This entry looks for the share of Te replaced by Se at which ZnCu2GeTe4 (I-4) has a volume per atom of 24.9 Å³, within 0.3 Å³. The runs use SevenNet-l3i5 in SevenNet 0.13.0. No setting other than 0, 25, 50, 75 and 100 % is open for a run.

The search starts at 100 %. The result there is 22.5 Å³. The first run sat at the edge of the available settings. It came out too low. Settings on only one side are left to try. The run with 75 % gives 23.8 Å³. A straight line through the last two runs reaches the target at about 54 %. The nearest available setting is 50 %. It gives 25.1 Å³. That is within the allowed distance from 24.9 Å³. The search is complete.